Finding the strain along [001] under uniaxial stress that gives Cr2SiO4 (Fddd) the wanted volume per atom

At which strain along [001] under uniaxial stress does the volume per atom of Cr2SiO4 (Fddd) come to 11.803 Å³, within 0.020 Å³? We answer this with calculations using SevenNet-l3i5 in SevenNet 0.13.0. Only the settings -3, -1.5, 0, +1.5 and +3 % were available for the calculations.

The search begins at +1.5 %, with a result of 11.692 Å³.

The value so far is too low. Since stretching a crystal usually gives it more volume, the next setting should lie on the side that corrects this, so we try +3 %, which gives 11.802 Å³.

With this result inside the tolerance, we can stop the search.